We search 10 crystals that contain tin for a minimum direct gap of 1.83 eV, within 0.03 eV, using optB88-vdW calculations in CP2K, one candidate after another. The crystal structures were relaxed beforehand with PBE+D3(BJ), a different method from the one used for these values.

Below, the known mean atomic mass of each candidate is listed:

| candidate | structure | mean atomic mass (u) |
|---|---|---|
| Sn2SeS3 | P3m1 | 68.8 |
| ZrHfSnSe6 | P3m1 | 95.8 |
| PtSnS4 | P3m1 | 73.7 |
| HfSnS4 | P3m1 | 70.9 |
| PtSn2Se2S4 | C2/m | 79.9 |
| ZrHfSnS6 | P3m1 | 64.5 |
| Sn3SeS5 | P3m1 | 66.2 |
| ZrSnS4 | P3m1 | 56.4 |
| ZrHfSn2S8 | Pm | 63.6 |
| MgSnO2 | Pm | 43.8 |

For crystals that contain tin, the mean atomic mass and the minimum direct gap mostly move in opposite directions in earlier results, with a higher mean atomic mass going with a smaller minimum direct gap. The choice below follows this.

As a first candidate, ZrSnS4 gives 1.56 eV. Since the result is too low, we pick a crystal with a lower mean atomic mass, namely MgSnO2 (43.8 u), and get 1.82 eV. The search among the candidates therefore ends with this crystal, whose result lies within the tolerance.